## Te (P3_121): the biaxial strain in the (10-10) plane for a given density

Wanted is the biaxial strain in the (10-10) plane at which the density of Te (P3_121) comes to 6.131 g/cm³, give or take 0.007 g/cm³. The answer comes from calculations with PBE in GPAW. The available settings are limited to -1.5, -0.75, 0, +0.75 and +1.5 %.

The first run, at -0.75 %, gives 6.144 g/cm³. So far the value is too high. It is known that stretching a crystal usually lowers its density. This points to +0.75 % as the next setting. The result is 6.072 g/cm³.

Since the target falls between the values at -0.75 % and +0.75 %, a run at 0 % follows. It gives 6.111 g/cm³. The results for -0.75 % and 0 % lie on either side of 6.131 g/cm³. These are neighbouring settings. Neither falls within the tolerance. The closer result comes from -0.75 %: 6.144 g/cm³. A straight line between them would reach 6.131 g/cm³ near -0.45 %.